Finding the strain along [100] under uniaxial stress at which Hf2Ni2Sn (P4/mbm) reaches a given volume per atom

For Hf2Ni2Sn (P4/mbm), the volume per atom depends on the strain along [100] under uniaxial stress. Using PBE in VASP 6.6.1, we search for the strain along [100] under uniaxial stress that gives 17.119 Å³, within 0.006 Å³. Consider only 0, +0.75, +1.5 and +2.25 %, since runs at any other setting are not possible here.

We begin at 0 % and obtain 17.000 Å³.
The value so far is too low. Since stretching a crystal usually gives it more volume, the next setting is +0.75 %. It gives 17.041 Å³.
A linear estimate based on the last two runs gives about +2.18 %. At +2.25 %, the nearest available setting, the result is 17.123 Å³.
The result is within the tolerance of the target value, so no further run is needed. The search took three runs.